# Adjusting pressure to reach a chosen volume per atom in Cs2Pb2I3Cl3 (P-4m2)

This search varies the pressure for Cs2Pb2I3Cl3 (P-4m2). The target volume per atom is 36.128 Å³, within 0.400 Å³. Each run is a calculation with PBE+D3(BJ) in CP2K. Only the settings 0, 1.5, 3 and 6 GPa can be computed.

At 0 GPa, the first run gives 44.315 Å³. The value is too high. We know that pressure lowers the volume per atom. So we move to 1.5 GPa. The result is 41.400 Å³.

From the last two runs, a straight line puts the target at about 4.2 GPa. At 3 GPa, the closest setting, the run gives 39.293 Å³. A linear estimate from the last two runs gives about 5.3 GPa. The run is made at 6 GPa, the nearest setting. Result: 36.297 Å³. This lies within the tolerance. The search is complete after four runs.